The in-plane stress of SrCa2As2 (P-3m1) as a function of biaxial strain in the (0001) plane

This brief looks for the biaxial strain in the (0001) plane at which SrCa2As2 (P-3m1) has an in-plane stress of -2.10 GPa, to within 0.20 GPa. The calculations use mBEEF and are run with VASP. For reference, the available settings are -2.4, -1.2, +1.2 and +2.4 %, and no others.

A first run is made at -1.2 %. The result is -0.95 GPa. A value that is too high calls for a change of setting, and more stretching needs more tensile stress. The next choice is -2.4 %, with a result of -2.04 GPa. This falls within the tolerance, so the search is complete.